Out of 9 crystals that contain germanium, we want the one with a mean nearest-neighbour distance of 2.027 Å, within 0.040 Å. Candidates are calculated in turn with r2SCAN, using VASP 6.6.1. We already have the mean atomic mass of each candidate, shown below.

```
candidate     structure  mean atomic mass (u)
Pt4Si3Ge             Pm                   117
Pd4Si3Ge2          Amm2                    73
Si3GeC2           I-4m2                    30
V3Ge4Sn           P-43m                    70
GeSnTe2           Fd-3m                   112
Ti3GeO8            Pmmm                    29
PdGeO2             Imma                    53
BaMgGe     half-Heusler                    78
TiGe2              Immm                    64
```

In earlier results for crystals that contain germanium, the mean nearest-neighbour distance was mostly larger where the mean atomic mass was higher. This tells us which candidate to try next. We start with GeSnTe2: 3.053 Å. Since that is too high, we choose PdGeO2, with a lower mean atomic mass of 53 u, and obtain 2.035 Å. So this crystal is the one we were looking for.